This search concerns Li2WO4 (spinel): which biaxial strain in the (001) plane brings its strain normal to the plane to -1.44 %, within 0.30 %? Each run is a calculation with SevenNet-l3i5 in SevenNet 0.13.0. The available settings are limited to -2.4, -1.2, +1.2 and +2.4 %, and no runs can be made at other values.

The first run, at -1.2 %, gives 1.48 %.

It is known that a crystal that is stretched in a plane usually gets thinner across it. With the current value too high, this points to +2.4 % as the next setting, which gives -2.47 %.

Drawing a straight line through the last two results places the target at about +1.5 %. The run is made at +1.2 %, the nearest setting, and gives -1.31 %.

This is within the tolerance, and the search ends here.

A summary of the runs, in the sequence in which they were made, is given below.

| strain (%) | normal strain (%) |
|---|---|
| -1.2 | 1.48 |
| 2.4 | -2.47 |
| 1.2 | -1.31 |